Tuning the volume per atom of CsPbI3 (Pnma) by biaxial strain in the (001) plane

Objective: find the biaxial strain in the (001) plane at which the volume per atom of CsPbI3 (Pnma) reaches 47.42 Å³ within 0.06 Å³. Each run is an r2SCAN calculation in VASP. Runs are available only at the following settings: -0.75, 0, +0.75 and +1.5 %.

Starting at -0.75 %, the result is 46.24 Å³. The current result is too low. It is known that stretching a crystal usually gives it more volume. Accordingly, 0 % is chosen next. Result: 46.64 Å³. The last two results, joined by a straight line, put the target near +1.46 %. The run is made at +1.5 %, the closest available setting, and gives 47.45 Å³. The search is terminated: the tolerance is satisfied after three runs.